At what biaxial strain in the (001) plane is the density of KLaTi2O6 (Amm2) equal to 5.265 g/cm³, within 0.010 g/cm³? PBEsol+U calculations in VASP give the answer. The available settings are -2, -1, 0, +1 and +2 %, and no others can be run.

A run at 0 % yields 5.123 g/cm³. The current value is too low. It is known that stretching a crystal usually lowers its density. This points to −2 %, and the run there gives 5.261 g/cm³. This is within the tolerance of the target, so the search ends.